## Films that contain barium screened by ionisation energy

This search looked for a crystal among 8 films that contain barium whose ionisation energy came to 5.2 eV within 0.1 eV, calculating each candidate in turn with PBE in ABINIT 10.8.3.

Before the search, the band gap of each candidate was known from earlier calculations. The values were these.

| candidate | crystal structure | film | band gap (eV) |
|---|---|---|---|
| BaSnF6(11-20) | R-3 | 3.8 Å | 5.5 |
| Ba2Te3(110) | I4_1md | 7.0 Å | 0.7 |
| BaCeO2F2(11-20) | R3m | 4.1 Å | 2.1 |
| BaTe(110) | rock salt | 7.5 Å | 0.9 |
| BaS(001) | rock salt | 12.9 Å | 2.1 |
| BaSrO2(110) | P4/mmm | 8.2 Å | 1.8 |
| BaHCl(100) | P4/nmm | 4.4 Å | 4.0 |
| Ba2Sn(010) | Pnma | 11.4 Å | 0.2 |

For films that contain barium, earlier results showed that the ionisation energy was mostly higher where the band gap was larger. The search made use of this.

First, BaHCl(100) was calculated, giving 5.6 eV. The value lay above the target. BaCeO2F2(11-20), with a smaller band gap of 2.1 eV, was calculated next and gave 5.2 eV. This was the crystal that had been looked for, and the search ended.